Exercise: find the share of S replaced by Se for which the lattice parameter a of LiS (P6_3/mmc) equals 4.088 Å to within 0.010 Å. We use PET-OMat-S, as implemented in UPET 0.3.1. The calculations are limited to the settings 0, 25, 50, 75 and 100 %.

A first calculation at 100 % yields 4.197 Å. The first setting lies at the end of the range. Its value is too high. So the search continues on the one side that is left, with 75 %. This gives 4.141 Å. A straight line through the last two runs reaches the target at about 51 %. The nearest available setting is 50 %. It gives 4.086 Å. The result agrees with the target 4.088 Å within the tolerance. We stop after three runs.